The task is to find a crystal with a band gap of 3.699 eV, within 0.100 eV, among 11 crystals that contain lutetium. Each candidate is calculated separately with revPBE in GPAW. A separate relaxation with PBEsol supplied the crystal structures. The following table gives the known mean atomic mass of each candidate.

| candidate | mean atomic mass (u) |
|---|---|
| LuTiGe (P4/nmm) | 98.5 |
| LuCuSbI (P3m1) | 121.8 |
| LuGa2InO6 (P-3m1) | 52.5 |
| LaLuTaAsO8 (Cm) | 58.1 |
| LuNbO2 (R-3m) | 75.0 |
| LuS (rock salt) | 103.5 |
| LuYAl2O6 (P-3m1) | 41.4 |
| LuTaO4 (P-4m2) | 70.0 |
| Lu2BiP (R-3m) | 147.5 |
| LuCuAsI (P3m1) | 110.1 |
| LuScGa2O6 (P-3m1) | 45.5 |

Among crystals that contain lutetium, a higher mean atomic mass has in earlier results mostly gone together with a smaller band gap. The search draws on this tendency. The first candidate is Lu2BiP. Its band gap comes out as 0.000 eV. The result falls short of the target. We therefore turn to LuGa2InO6, whose mean atomic mass of 52.5 u is lower. Its value is 1.831 eV. Since the value is too low, the next candidate should have a lower mean atomic mass. For LuYAl2O6 (41.4 u), the result is 3.709 eV. This lies within the tolerance. This crystal is the one that was sought.